Suppose we need MoGe2 (Pnma) with a volume per atom of 15.98 Å³, within 0.01 Å³. Which strain along [001] under uniaxial stress achieves this? Calculations with r2SCAN in VASP will tell. Calculations are available only at the following settings: 0, +1, +2 and +3 %.

At 0 %, the first result is 15.72 Å³.

So far the result is too low. We know that stretching a crystal usually gives it more volume. Following that, the next run uses +1 % and yields 15.80 Å³.

A straight line through the last two runs reaches the target at about +3.2 %. The nearest available setting is +3 %, which gives 15.98 Å³.

The search ends at +3 % with 15.98 Å³, after three runs.